Search over biaxial strain in its plane for a chosen electron affinity in MoTe2 (single layer)

The electron affinity of MoTe2 (single layer) is to be brought to 4.07 eV, within 0.03 eV, by adjusting the biaxial strain in its plane. Each setting is calculated with PW91 using GPAW 26.7.0. Calculations are available only at the following settings: 0, +1.5, +3 and +6 %.

Starting at 0 %, the result is 3.89 eV. With the first value too low at an end of the available range, all remaining settings lie on one side of it. Next comes +3 %, at which the result is 4.24 eV. The last two runs, joined by a straight line, point to about +1.5 %. The nearest setting that can be used is +1.5 %, giving 4.07 eV. As this falls within the tolerance, the search is complete.

The table below lists every run described above, in the order in which it was carried out.

```
strain (%)  electron affinity (eV)
0                             3.89
3                             4.24
1.5                           4.07
```